We search for the strain along [100] under uniaxial stress that brings the volume per atom of HfTi2WO8 (Pm) to 11.57 Å³, allowing 0.01 Å³, using SevenNet-0 in SevenNet. We can run the calculation at -4.5, -3, -1.5 and 0 %, but not at any other setting.

Starting from 0 %, the calculation returns 11.62 Å³. The current result is too high, and stretching a crystal usually gives it more volume. The search accordingly continues with -1.5 % and obtains 11.58 Å³. The result is close enough to 11.57 Å³, and no further runs are needed.